For CdPbO2 (single layer), I searched for the biaxial strain in its plane that sets its effective hole mass to 0.578 mₑ, within 0.004 mₑ, using MS2 in VASP. All structures were first relaxed with PBEsol, and the calculations start from those. Only the following settings could be computed: -2, -1, 0, +1 and +2 %.

The first calculation, at +2 %, comes out at 0.529 mₑ. Because I had started at an extreme setting and fallen short, there was only one direction left to go. I moved to 0 % and obtained 0.567 mₑ. Fitting a straight line to the last two runs points to about −0.6 %. The nearest setting, −1 %, gives 0.588 mₑ. So the target of 0.578 mₑ cannot be hit with the settings on offer. It lies between the results for the neighbours −1 % and 0 %, neither within the tolerance. The best of the two is −1 %, with 0.588 mₑ. If the value changed in a straight line between them, it would reach the target at about −0.5 %.